This entry searches 10 crystals that contain zinc for a band gap of 1.217 eV, allowing a deviation of 0.070 eV. Each candidate is calculated separately with PBEsol+D3 in GPAW. Structural relaxation preceded these calculations and was carried out with r2SCAN. As a guide, the table below gives the mean atomic mass, which is known for every candidate:

```
candidate,structure,mean atomic mass (u)
Mg3ZnSi2O8,R-3m,23.03
MgZnS2,R3m,38.45
ZnSe,zinc blende,72.18
ZnS,zinc blende,48.72
ZnCdSeS,P3m1,72.21
MgZnO2,P3m1,30.42
K6ZnSe4,P6_3mc,55.99
ZnTe,zinc blende,96.49
MgZnTe2,P-4m2,86.22
ZnHgTeSe,R3m,118.14
```

Within crystals that contain zinc, earlier calculations show that a smaller band gap mostly accompanies a higher mean atomic mass. Candidates are chosen with this in mind.

ZnS is calculated first and gives 2.007 eV. A higher mean atomic mass is called for, as the last value was too high. For ZnCdSeS, with a mean atomic mass of 72.21 u, the calculation gives 0.672 eV. The last two results, joined by a straight line, suggest a mean atomic mass of about 62.62 u. Among the candidates not yet calculated, K6ZnSe4 (55.99 u) is closest. It gives 1.667 eV. According to a linear estimate, a mean atomic mass of approximately 63.33 u should meet the target. The nearest of the remaining crystals is ZnSe, whose mean atomic mass is 72.18 u, and the calculation gives 1.180 eV. This value agrees with the target of 1.217 eV within the tolerance, so this crystal is the one sought.